To find the share of Sc replaced by Ga that gives Sc2O3 (R-3c) a volume per atom of 11.635 Å³ within 0.090 Å³, I ran a series of PBEsol calculations with VASP. I could run the calculations only at the following settings: 0, 25, 50, 75 and 100 %.

I began at 25 %, which gave 11.106 Å³. The result lay below the target, and with only one run the direction was unclear. A run at 50 % gave 10.617 Å³. Moving in that direction increased the distance from the target, so the next setting was 0 %, on the other side. It gave 11.574 Å³. This is within the tolerance, so the search ended there after three runs.